### Dependence of the mean nearest-neighbour distance of Mg2ZnCdO4 (R3m) on the pressure and choice of a working point

Target: a mean nearest-neighbour distance of 2.152 Å for Mg2ZnCdO4 (R3m), within 0.001 Å, reached by adjusting the pressure. Method: PBE, in VASP. We can perform runs at 0, 1.5, 3 and 4.5 GPa, but at no other settings.

Starting at 0 GPa, the result is 2.174 Å. So far the result is too high. It is known that pressure usually brings the atoms closer together. The search therefore continues with 1.5 GPa, and the calculation returns 2.166 Å.

From the last two results a linear estimate of 4.1 GPa follows. The nearest available setting to this is 4.5 GPa, which gives 2.153 Å. The result lies close enough to the target of 2.152 Å, and the search stops after three runs.